The question was which of 15 crystals that contain antimony has a maximum zone-centre phonon frequency without LO shift of 207 cm⁻¹, within 20 cm⁻¹. The maximum zone-centre phonon frequency without LO shift was calculated with PBEsol in VASP, for one candidate at a time. Listed below is the volume per atom of each candidate, taken from earlier calculations.

| candidate | structure | volume per atom (Å³) |
|---|---|---|
| In5BiSb4 | R3m | 35.31 |
| AlB2Sb2P | I-4m2 | 18.61 |
| Cs2NbSbO6 | P4/mmm | 13.87 |
| Al2GaSb2P | Cm | 25.80 |
| GaInSbP | Pmm2 | 26.84 |
| YPtSb | half-Heusler | 23.19 |
| AlIn5Sb3As3 | P3m1 | 30.41 |
| LiAgSb2 | P4/nmm | 21.40 |
| KMgSb | P4/nmm | 31.31 |
| LaMg2SbO6 | R-3 | 12.89 |
| Al2GaSb2As | Cm | 26.98 |
| LiBeSb | P6_3mc | 16.57 |
| Ga4Sb2AsP | Cm | 24.71 |
| In2SbAs | P3m1 | 31.38 |
| GaB2SbAs2 | I-4m2 | 17.92 |

Among crystals that contain antimony, earlier results indicate that the maximum zone-centre phonon frequency without LO shift is mostly lower where the volume per atom is larger. This served as a guide in the search.

The search was started with LaMg2SbO6, which gave 693 cm⁻¹. Too high a result was obtained, and the next candidate, In2SbAs, was picked for its larger volume per atom of 31.38 Å³. Its result is 203 cm⁻¹. This crystal is therefore the one that was looked for, and the search was ended there.